Which of 10 crystals that contain magnesium has a formation energy of -1.451 eV/atom, within 0.050 eV/atom? We calculate the formation energy for one candidate at a time, with PBEsol in Quantum ESPRESSO 7.5.

Earlier calculations supply one number per candidate: its volume per atom. The table gives these numbers.

| candidate | structure | volume per atom (Å³) |
|---|---|---|
| MgZn3SiSnO8 | R3m | 10.60 |
| MgAs2O6 | C2/m | 12.58 |
| Mg2MoP2F | P-6m2 | 16.79 |
| MgCdHg2Te4 | Pc | 34.34 |
| Mg3HgSe4 | Pm | 26.82 |
| Mg6As2PBr3 | R32 | 25.21 |
| MgCdSn2O6 | R3 | 12.10 |
| MgZnW2O6 | R3 | 10.59 |
| MgGeO3 | Pnma | 9.24 |
| MgCdSe2 | I-42d | 27.14 |

Among crystals that contain magnesium, a larger volume per atom mostly goes with a higher formation energy, according to earlier results. The search uses this to pick the next candidate. The search begins with MgCdHg2Te4. The calculation gives -0.345 eV/atom. To bring the value down, we need a smaller volume per atom. Mg2MoP2F has 16.79 Å³ and gives -1.032 eV/atom. That is too high. So the next crystal should have a smaller volume per atom. We pick MgZnW2O6, with 10.59 Å³. It gives -1.899 eV/atom. Fitting a straight line to the last two results gives a volume per atom of about 13.79 Å³. So MgAs2O6 is next, at 12.58 Å³. Its result is -1.454 eV/atom. That matches the target of -1.451 eV/atom. The search ends here, after four runs.